# Search over biaxial strain in the (10-10) plane for a target in-plane stress of AlInCu2O4 (P-3m1)

Using PET-OMAD-S+D3(BJ) in UPET 0.3.1, I searched for the biaxial strain in the (10-10) plane at which AlInCu2O4 (P-3m1) has an in-plane stress of -6.941 GPa, within 0.700 GPa. Only the settings -2, -1, +1 and +2 % are open to calculation here.

The first run, at +2 %, gives 6.468 GPa.

So far the value is too high. Since more stretching needs more tensile stress, I moved to -1 %, which gives -3.532 GPa.

A straight line through the last two runs reaches the target at about -2.0 %. The nearest setting available is -2 %, which gives -7.208 GPa.

The result meets the target of -6.941 GPa within the tolerance, so the search ends after three runs.

All runs are collected in the following table in the order in which they were carried out.

| strain (%) | in-plane stress (GPa) |
|---|---|
| 2 | 6.468 |
| -1 | -3.532 |
| -2 | -7.208 |